**A search among crystals that contain zinc for a given elastic constant C13**

Calculations with PBEsol in VASP 6.6.1 are made one candidate at a time to find which of 14 crystals that contain zinc has an elastic constant C13 of 56.6 GPa, within 3.0 GPa. Earlier calculations give the following values of formation energy for the candidates.

```
candidate	structure	formation energy (eV/atom)
MgZn5O6	R3	-1.6958
HfZnO3	R-3	-2.6902
Zn6TeS5	P3m1	-0.7013
Cu2ZnSnS4	I-42m	-0.4866
Zn4InAs3	P4/mmm	-0.0274
Ti2Zn	P6_3/mmc	-0.1039
KZnAs	P6_3/mmc	-0.4405
CaZn2Sb2	P-3m1	-0.4324
Zn2CdHgSe2S2	P3m1	-0.5372
ZnCdSi2As4	I-4	-0.1222
Mg3Zn2CdSe6	P3m1	-0.9032
ZnAlPb	P4mm	0.2313
MgZnCd2O4	R3m	-1.5082
ZnCdSi2O6	R3	-2.1813
```

Earlier results for crystals that contain zinc show that a higher formation energy mostly comes with a lower elastic constant C13. This trend guides the choice of candidates.

1. The calculation for Cu2ZnSnS4, chosen first, gives an elastic constant C13 of 66.7 GPa.
2. With the result too high, the search turns to a higher formation energy. ZnCdSi2As4, with −0.1222 eV/atom, gives 55.3 GPa.

The result agrees with the target of 56.6 GPa within the tolerance. The search ends with this crystal.